Among 11 crystals that contain aluminium, I looked for one with a shear modulus of 107.1 GPa to within 3.0 GPa. The calculations were done with PET-OMAD-S in UPET 0.3.1, one candidate at a time.

The table below lists the mean nearest-neighbour distance for each candidate, taken from earlier calculations.

| candidate | structure | mean nearest-neighbour distance (Å) |
|---|---|---|
| Al3In3As5P | P3m1 | 2.491 |
| Al4CoRu3 | Im-3m | 2.548 |
| Zr2AlWN4 | Cm | 2.071 |
| Ti2Al3C4 | P6_3/mmc | 2.037 |
| Al2GaPN2 | Cm | 1.984 |
| Al2Cu3Ag3 | Pm | 2.626 |
| Al3InSb4 | R3m | 2.680 |
| Al4InP5 | R3m | 2.380 |
| Ta3AlC | Pm-3m | 2.295 |
| Al2CdTe4 | I-4 | 2.660 |
| Al3Ga3Sb2As4 | P3m1 | 2.488 |

Among crystals that contain aluminium, a larger mean nearest-neighbour distance has mostly gone with a lower shear modulus in earlier results. That helped decide which candidate to try.

Starting with Ti2Al3C4, the result was 141.2 GPa.

Since the result is above the target, I moved to a larger mean nearest-neighbour distance and took Ta3AlC (2.295 Å), which gave 57.7 GPa.

From the two latest results, a straight line suggests a mean nearest-neighbour distance of roughly 2.142 Å. Among the remaining candidates, Zr2AlWN4 is closest with 2.071 Å. Its result was 105.8 GPa.

That matches the target of 107.1 GPa within the tolerance, so this is the crystal I was looking for. It took three runs to find it.